At which pressure does the lattice parameter c of MgZn2O3 (P6_3mc) come to 15.3330 Å, within 0.0200 Å? Calculations with rSCAN in GPAW 26.7.0 answer this. The settings that can be run are 0, 3, 6 and 12 GPa, and nothing in between.

A first calculation at 0 GPa yields 15.4704 Å.

So far the result is too high, and it is known that pressure usually shortens the lattice parameters. The search therefore continues with 3 GPa and obtains 15.3466 Å.

The target of 15.3330 Å is now met within the tolerance, and the search is complete.